## Search over the strain along [111] under uniaxial stress for a target mean nearest-neighbour distance of IrSb3 (Im-3)

For IrSb3 (Im-3), the strain along [111] under uniaxial stress giving a mean nearest-neighbour distance of 2.651 Å (within 0.001 Å) is determined by a series of SevenNet-0 runs in SevenNet. Calculations are available for -2.4, -1.6, -0.8 and 0 % only.

At 0 %, the first run yields 2.653 Å. So far the value is too high. −0.8 % is tried next, since stretching a crystal usually moves its atoms apart. It gives 2.651 Å. This is within the tolerance, and the search is ended.